### The ionisation energy of films that contain phosphorus and the choice of a candidate

Among 12 films that contain phosphorus, a crystal is sought whose ionisation energy is 5.72 eV, within 0.04 eV. Each candidate is calculated in turn with r2SCAN, using VASP. Values of mean nearest-neighbour distance from prior calculations are available for all candidates:

| candidate | crystal structure | film | mean nearest-neighbour distance (Å) |
|---|---|---|---|
| CaCd2P2(11-20) | P-3m1 | 6.4 Å | 2.659 |
| Al5SbAs3P(010) | Cm | 8.1 Å | 2.417 |
| GaP(110) | zinc blende | 11.5 Å | 2.337 |
| Al3AsP2(010) | Imm2 | 11.8 Å | 2.355 |
| Ga5As2P3(100) | C2 | 8.7 Å | 2.423 |
| Ga2In3P5(100) | C2 | 13.5 Å | 2.425 |
| AlGa4P5(11-20) | R3m | 3.8 Å | 2.278 |
| In3SbAsP(010) | Cm | 4.4 Å | 2.569 |
| Al2AsP(110) | Pmn2_1 | 13.6 Å | 2.359 |
| Cd2PCl(11-20) | P3m1 | 8.6 Å | 2.505 |
| ZnSiP2(110) | I-42d | 9.5 Å | 2.245 |
| P3N5(100) | Imm2 | 3.9 Å | 1.556 |

The choice is guided by earlier results for films that contain phosphorus: in these, a larger mean nearest-neighbour distance mostly accompanies a lower ionisation energy.

Starting with Ga5As2P3(100), the result is 4.95 eV. This is too low, so a crystal with a smaller mean nearest-neighbour distance is taken next: ZnSiP2(110), whose mean nearest-neighbour distance is 2.245 Å. It gives 5.81 eV. Drawing a straight line through the two latest results gives a mean nearest-neighbour distance of about 2.264 Å. AlGa4P5(11-20), with 2.278 Å, is closest among those left and yields 5.93 eV. Against the rule of thumb, AlGa4P5(11-20) lies further from the target. Other factors besides the mean nearest-neighbour distance evidently play a part, and the search goes on. Since the result is too high, Al2AsP(110) is chosen next for its larger mean nearest-neighbour distance of 2.359 Å. The result is 5.73 eV. The crystal therefore meets the requirement, and the search stops after four runs.